Among 11 crystals of space group Cm, one with a maximum zone-centre phonon frequency without LO shift of 346.1 cm⁻¹ within 30.0 cm⁻¹ is sought. The calculations use PET-OMAD-S in UPET, one candidate at a time. Known values of mean atomic mass for the candidates are collected below.

| candidate | mean atomic mass (u) |
|---|---|
| HfSiGeN4 | 47.9 |
| GaB2SbN2 | 40.2 |
| Na2MgSnSe3S | 57.2 |
| ScGe2Sb3Te4Se4 | 98.7 |
| Si6Ge5Sn | 54.2 |
| TaWSi2Ge2 | 94.4 |
| In8AsP7 | 75.6 |
| Pt3W2Ge | 170.9 |
| YSc2AlN4 | 32.7 |
| Al3Ga3InN7 | 35.9 |
| In4BP5 | 62.5 |

For crystals of space group Cm, earlier results indicate that maximum zone-centre phonon frequency without LO shift mostly falls where mean atomic mass is higher. The search uses this to pick candidates. For the first candidate, ScGe2Sb3Te4Se4, the maximum zone-centre phonon frequency without LO shift comes out at 242.8 cm⁻¹. Since the result is too low, In8AsP7 is chosen next for its lower mean atomic mass of 75.6 u, and it gives 435.1 cm⁻¹. Next, TaWSi2Ge2 is chosen, since its mean atomic mass of 94.4 u lies nearest to the 86.3 u given by a straight line through the last two results. It gives 358.2 cm⁻¹. With this result the crystal that was looked for has been found.